### Finding a wanted mean nearest-neighbour distance among crystals of space group Imm2

Which of 13 crystals of space group Imm2 has a mean nearest-neighbour distance of 2.2259 Å, to within 0.0400 Å? We calculate the mean nearest-neighbour distance one candidate at a time with vdW-DF-cx in SIESTA.

The mean atomic mass is already known for every candidate and is listed below.

| candidate | mean atomic mass (u) |
|---|---|
| BaSrZr2O6 | 50.34 |
| CdHg4Te5 | 155.28 |
| CuSi2P3 | 35.44 |
| ZrHf2Ti2N5 | 61.40 |
| MgHg4Te5 | 146.47 |
| ZnCd2SeS2 | 72.22 |
| SiGe3 | 61.49 |
| AuSi2P3 | 57.68 |
| Mg2Zn2SiSnO8 | 32.44 |
| CrW2MoO12 | 44.23 |
| MgZn2O3 | 33.84 |
| Ge3Sn | 84.15 |
| AgSi2P3 | 42.83 |

The choice is guided by a trend seen in earlier results for crystals of space group Imm2: a higher mean atomic mass mostly means a larger mean nearest-neighbour distance.

We start with AgSi2P3, which gives 2.2845 Å. We need a lower value, so we choose MgZn2O3 with its lower mean atomic mass of 33.84 u. It gives 1.9839 Å. This is too low, so we go to a crystal with a higher mean atomic mass: CuSi2P3, whose mean atomic mass is 35.44 u. It gives 2.2526 Å. So this is the crystal that matches the target of 2.2259 Å, and the search ends.